### Screening chlorine-doped crystals for a target change in volume per atom

This search covers 10 chlorine-doped crystals. The target change in volume per atom is 3.802 %, with a tolerance of 0.300 %. One candidate at a time is calculated with r2SCAN, using GPAW 26.7.0.

We already have the distance to the site's neighbours of each candidate from earlier calculations. The values are as follows.

```
candidate,crystal structure,defect,mean distance to neighbours (Å)
SiC,wurtzite,"Cl-doped, cell of 36 atoms",2.41
Ta3Nb3B4C2,P-3m1,"Cl-doped, cell of 36 atoms",2.58
WMo3C4,P6_3/mmc,"Cl-doped, cell of 32 atoms",2.40
Al2GaF9,Cmmm,"Cl-doped, cell of 24 atoms",2.18
Ta3NbC4,P-6m2,"Cl-doped, cell of 32 atoms",2.57
CsH,CsCl type,"Cl-doped, cell of 32 atoms",3.42
Li2Se,antifluorite,"Cl-doped, cell of 48 atoms",2.74
GeSn3O8,Immm,"Cl-doped, cell of 24 atoms",2.39
Ba3HfTi2O9,Pmm2,"Cl-doped, cell of 30 atoms",2.48
Pb3TeS2,P-3m1,"Cl-doped, cell of 24 atoms",3.22
```

Earlier results for chlorine-doped crystals show a pattern. Those with a larger distance to the site's neighbours mostly have a smaller change in volume per atom. This guides our choice among them. First, Cl-doped Pb3TeS2 is calculated. Its change in volume per atom is -0.819 %. Since the result is too low, the next candidate has a smaller distance to the site's neighbours. It is Cl-doped Ba3HfTi2O9, whose distance to the site's neighbours is 2.48 Å. The calculation gives 6.314 %. The last two results define a straight line. That line reaches the target at a distance to the site's neighbours of about 2.74 Å. Of the candidates left, Cl-doped Li2Se is nearest (2.74 Å). It yields -0.035 %. A straight line through the last two results puts the target at a distance to the site's neighbours of about 2.58 Å. Among the remaining candidates, Cl-doped Ta3Nb3B4C2 comes nearest, at 2.58 Å. It gives 3.354 %. By a straight line through the last two results, the target lies near a distance to the site's neighbours of 2.56 Å. We take Cl-doped Ta3NbC4, whose distance to the site's neighbours of 2.57 Å is closest among those left. It gives 3.687 %. The value meets the target of 3.802 %. The search ends with this crystal.